Which pressure gives La4Ni3O8 (I4/mmm) a volume per atom of 12.77 Å³? We accept results within 0.03 Å³. The calculations use UPET with PET-OMAD-S. We can only run the calculation at 0, 2, 4, 6 and 8 GPa. No other settings are available.

The first run, at 2 GPa, gives 13.12 Å³.

From physics we know that pressure lowers the volume per atom. The current value is too high, so we move to 4 GPa. The result is 12.94 Å³.

By a straight line through the last two runs, the target lies near 5.9 GPa. The nearest setting is 6 GPa. It yields 12.78 Å³.

That is within the tolerance, so the search stops here.